At which isotropic strain does the volume per atom of InAs (zinc blende) reach 31.3 Å³, within 0.2 Å³? We answer this with PBE calculations in the unnamed plane-wave code. The workflow accepts only -3, -2.5, -2, -1.5, -1, 0, +0.5, +1, +1.5, +2, +2.5 and +3 % as settings, so the answer has to come from this list.

The first run, at 0 %, gives 29.6 Å³. So far the result is too low. We know that a stretched lattice has more volume per atom, so the next run uses +2.5 % and gives 31.9 Å³. From the last two runs, a linear estimate gives about +1.85 %. The nearest setting we can use is +2 %, and it gives 31.4 Å³. The result falls within the tolerance, and we stop after three runs.